For Zr2HfTiO8 (C222), the aim is to find the share of O replaced by S at which the lattice parameter c comes to 6.955 Å, within 0.040 Å, using PBEsol calculations in VASP 6.6.1. Within this work, runs are possible at 0, 25, 75 and 100 % and at no other settings.

A first run is made at 25 % and gives 6.262 Å. Since the value is too low and one run alone cannot show the direction, a second run follows at 100 %, giving 7.036 Å. Since the results at 25 % and 100 % bracket the target, 75 % is tried next and gives 6.932 Å. This is within the tolerance, so the search ends here.

Gathered here, in order of execution, are all the runs discussed in the preceding paragraphs.

| share replaced (%) | c (Å) |
|---|---|
| 25 | 6.262 |
| 100 | 7.036 |
| 75 | 6.932 |